Identifying a crystal with a given effective hole mass among crystals of space group R3 that contain selenium

For 8 crystals of space group R3 that contain selenium, the effective hole mass is computed candidate by candidate with r2SCAN in VASP 6.6.1 until one reaches 1.28 mₑ within 0.04 mₑ. Previously calculated band gaps for all candidates are as follows.

| candidate | band gap (eV) |
|---|---|
| K6NbSbSe8 | 1.883 |
| Ag6SbPSe6 | 1.083 |
| Zn5CdSe4S2 | 1.764 |
| Cd3Se2S | 1.188 |
| K6TaNbSe8 | 2.177 |
| LuAlGa2Se6 | 0.773 |
| RhIr3Sb4Se4 | 1.151 |
| K6NbPSe8 | 2.241 |

For crystals of space group R3 that contain selenium, a larger effective hole mass is mostly found together with a larger band gap, according to earlier results. Candidates are chosen accordingly.

The search starts with Zn5CdSe4S2: 0.36 mₑ. The last value lies below the target. Moving to a larger band gap, K6NbPSe8 (2.241 eV) is calculated, and 1.33 mₑ is obtained. From a linear fit to the last two results, the target corresponds to a band gap near 2.216 eV. K6TaNbSe8, at 2.177 eV, is calculated next: 1.18 mₑ. The search concludes with a negative result. From the values obtained and the guiding rule, the band gap of the sought crystal is bounded by 2.177 eV and 2.241 eV. No untried candidate falls between these bounds. The closest result, 1.33 mₑ, was obtained for K6NbPSe8, after three runs in total.